## Searching crystals that contain iron for a given density of states near the Fermi level

To find which of 10 crystals that contain iron reaches a density of states near the Fermi level of 0.70 states/eV per atom (within 0.03 states/eV per atom), I ran PBE in VASP on one candidate after another. Before these calculations, the geometries had already been relaxed with PBEsol.

These are the candidates and their mean atomic mass, which I already had.

| candidate | mean atomic mass (u) |
|---|---|
| Fe2Ni3Pt3 (P4mm) | 109.1 |
| MnFe3Pd2Pt2 (Pmmm) | 103.2 |
| Mn2FeCu4Pt (Pmm2) | 76.9 |
| Fe4Co3Pd (P4/mmm) | 63.3 |
| NbFePb2O6 (P4/mmm) | 65.9 |
| MnFeCo3Pd3 (R-3m) | 75.9 |
| Fe2Mo2N (P4/mmm) | 63.5 |
| Fe3Se4 (C2/m) | 69.1 |
| Fe2Co4GePb (P4/mmm) | 78.4 |
| Ca2TaFeO6 (P4/mmm) | 41.3 |

I chose the next candidate using a trend from earlier results: for crystals that contain iron, a higher mean atomic mass mostly means a higher density of states near the Fermi level.

I began with Fe2Mo2N. Its density of states near the Fermi level comes out at 0.92 states/eV per atom. Since the value is too high, the next choice is Ca2TaFeO6, whose mean atomic mass is lower at 41.3 u. The result is 0.29 states/eV per atom. The straight line through the last two points hits the target around a mean atomic mass of 55.7 u. Fe4Co3Pd is closest among the rest, with 63.3 u, and gives 0.69 states/eV per atom. This is the one, and the search ends here.